## A screen of crystals of space group Fm-3m that contain oxygen for a chosen mean nearest-neighbour distance

We screened 11 crystals of space group Fm-3m that contain oxygen for a mean nearest-neighbour distance of 2.139 Å, within 0.006 Å, by calculating one candidate at a time with revPBE in VASP. The table below gives the known mean atomic mass of each candidate.

| candidate | mean atomic mass (u) |
|---|---|
| CaLaTa2O6 | 64 |
| CaLaRu2O6 | 48 |
| Sr2HfSnO6 | 57 |
| Sr2HfPbO6 | 66 |
| Sr2ZrHfO6 | 54 |
| Ba2YNbO6 | 55 |
| Sr2HfGeO6 | 52 |
| Sr2TiGeO6 | 39 |
| Sr2OsGeO6 | 53 |
| Sr2ZrGeO6 | 44 |
| CaLaTi2O6 | 37 |

The selection relied on a trend observed earlier for crystals of space group Fm-3m that contain oxygen: where the mean atomic mass was higher, the mean nearest-neighbour distance was mostly larger as well. First, 2.204 Å was obtained for CaLaTa2O6. The value lay above the target, and the search moved to a lower mean atomic mass. The candidate Ba2YNbO6, with a mean atomic mass of 55 u, gave 2.261 Å. Against the expected tendency, Ba2YNbO6 gave a value further from the target. The mean atomic mass was therefore not the only factor, and the search went on. To lower the result, we selected CaLaTi2O6, whose mean atomic mass of 37 u was lower, and obtained 2.137 Å. The result met the target of 2.139 Å within the tolerance, and this crystal was taken as the one sought.